For MnCo2 (CdI2 type), the strain along [1-100] under uniaxial stress was sought at which the density equalled 9.48 g/cm³ to within 0.01 g/cm³. All runs used PBEsol in VASP. The calculations could be set up at -1, 0, +1 and +2 % and at no other settings.

The search started at +1 %, which gave 9.54 g/cm³. It was known that stretching a crystal usually lowers its density. As the current value was too high, the search moved to +2 %, which gave 9.49 g/cm³. That value lay within the tolerance, and the search was closed.